## Which strain along [100] under uniaxial stress gives Hf3TiO8 (Immm) the right minimum direct gap

At which strain along [100] under uniaxial stress does Hf3TiO8 (Immm) reach a minimum direct gap of 2.68 eV, within 0.01 eV? We answer that by running revPBE calculations in SIESTA. The geometries come from an earlier relaxation with PBEsol. The runs are limited to -3, -1.5, 0, +1.5 and +3 %, with nothing in between.

The first run, at 0 %, gives 2.64 eV.

That's too low, and from one run we can't tell which way to go, so we try +1.5 %. It gives 2.58 eV.

A linear estimate based on the last two runs says about -1.0 %. The nearest setting we have is -1.5 %, giving 2.68 eV.

That's within the tolerance of the target, so we can stop here.